The task is to find the share of Rb replaced by K that gives RbCdCl3 (cubic perovskite) a volume per atom of 29.15 Å³. The result may differ from the target by 0.02 Å³. Each run uses PBE in GPAW. The available settings are limited to 0, 25, 50, 75 and 100 %.

We begin with a run at 0 %. This gives 29.26 Å³. With the starting setting at the edge of what is available and its result above the target, the search can only proceed in one direction. It moves to 50 %, where the calculation returns 29.02 Å³. Drawing a straight line through the last two results gives about 23 % for the target. The nearest setting available is 25 %. It yields 29.14 Å³. This value is close enough to 29.15 Å³. The search ends after three runs.

Here is the complete list of runs described above. They appear in the order in which they were carried out.

| share replaced (%) | volume per atom (Å³) |
|---|---|
| 0 | 29.26 |
| 50 | 29.02 |
| 25 | 29.14 |